Tuning the density of Li3Sb (I4/mmm) by share of Sb replaced by As

At which share of Sb replaced by As does the density of Li3Sb (I4/mmm) reach 3.194 g/cm³, within 0.030 g/cm³? Calculations with r2SCAN in the unnamed code answer the question. Calculations are available only at 0, 33.3, 66.7 and 100 %.

A first run at 100 % yields 2.790 g/cm³. At the first setting, which lies at the edge of the range, the value was too low. The search continues on the only side left, with 66.7 %, and the result is 3.007 g/cm³.

On a straight line through the last two runs, the target falls at roughly 38 %. The next run is therefore at 33.3 %, which gives 3.194 g/cm³. That is close enough to the target of 3.194 g/cm³, and the search stops here.